Searching films with (11-20) faces that contain selenium for a crystal with a target ionisation energy

This search looks through 9 films with (11-20) faces that contain selenium for an ionisation energy of 5.769 eV, within 0.040 eV. I ran PBE calculations in VASP for one candidate after another. From earlier calculations I already have the band gap for every candidate, as shown in the following table.

| candidate | crystal structure | film | band gap (eV) |
|---|---|---|---|
| ZnSe(11-20) | wurtzite | 6.1 Å | 2.228 |
| Zn5Se4S(11-20) | R3m | 6.0 Å | 1.997 |
| GeSnSe2(11-20) | R3m | 4.1 Å | 1.095 |
| Cd5Te4Se(11-20) | R3m | 6.9 Å | 1.426 |
| Y2SeO2(11-20) | P-3m1 | 5.8 Å | 1.753 |
| Cd2TeSe(11-20) | R3m | 9.1 Å | 1.307 |
| Mg2Cd2TeSe3(11-20) | P3m1 | 11.0 Å | 1.714 |
| Zn5TeSe2S2(11-20) | R3m | 8.1 Å | 1.833 |
| Zn5Se2S3(11-20) | R3m | 5.9 Å | 2.390 |

Earlier results for films with (11-20) faces that contain selenium link the two properties: a larger band gap mostly means a higher ionisation energy. I pick the candidate accordingly.

I began with ZnSe(11-20), whose ionisation energy I calculated as 5.934 eV. To bring the value down, I picked Zn5Se4S(11-20), with a smaller band gap (1.997 eV), and got 5.769 eV. This crystal is the one I was looking for.